A hunt through films that contain lutetium for a target density of states near the Fermi level

Out of 14 films that contain lutetium, which one comes to a density of states near the Fermi level of 0.332 states/eV per atom, within 0.050 states/eV per atom? We check the candidates one after another with r2SCAN in the unnamed plane-wave code. Previous calculations provide a starting point: the mean nearest-neighbour distance of each candidate, shown here.

```
candidate        crystal structure                     film  mean nearest-neighbour distance (Å)
LuNi2B2C(100)               I4/mmm                    3.5 Å                                1.794
Ba2LuCu3O6(101)             P4/mmm                    7.2 Å                                2.013
LuRu2Si2(100)               I4/mmm                    6.2 Å                                2.481
LuS(001)                         –  11 Å, Lu at the surface                                2.658
Lu2AlGaB8(010)                Amm2                    9.2 Å                                1.961
LaLu(11-20)                      –  11 Å, La at the surface                                3.412
La2Lu3Sc(11-20)                  –  11 Å, Sc at the surface                                3.420
ThLuAl6(11-20)               P-6m2                    9.4 Å                                2.797
LuYS2(001)                       –   11 Å, Y at the surface                                2.685
LuZrS2(001)                      –  11 Å, Zr at the surface                                2.641
LuRuB4(010)                   Pbam                   17.1 Å                                1.950
LuScS2(001)                      –  11 Å, Sc at the surface                                2.606
LuNi2Ge2(100)               I4/mmm                    8.1 Å                                2.417
LuC2(100)                   I4/mmm                    8.8 Å                                1.659
```

The choice is guided by a pattern seen earlier in films that contain lutetium. Those whose mean nearest-neighbour distance is larger mostly have a higher density of states near the Fermi level. We start with LuScS2(001), which comes out at 0.586 states/eV per atom. That is too high, so the next pick has a smaller mean nearest-neighbour distance: LuNi2Ge2(100), at 2.417 Å. It gives 0.557 states/eV per atom. The result is above the target, so we turn to a crystal with a smaller mean nearest-neighbour distance, namely Ba2LuCu3O6(101) (2.013 Å), which gives 0.404 states/eV per atom. Drawing a straight line through the last two points suggests a mean nearest-neighbour distance of roughly 1.823 Å. The nearest remaining candidate is LuNi2B2C(100) (1.794 Å), which gives 0.510 states/eV per atom. So LuNi2B2C(100) went the wrong way. The rule of thumb does not always hold, and the mean nearest-neighbour distance is only part of the picture. The next candidate, LuC2(100), has a smaller mean nearest-neighbour distance of 1.659 Å, chosen because the last result was too high. Its result is 0.309 states/eV per atom. That settles it: this crystal is the one we were after.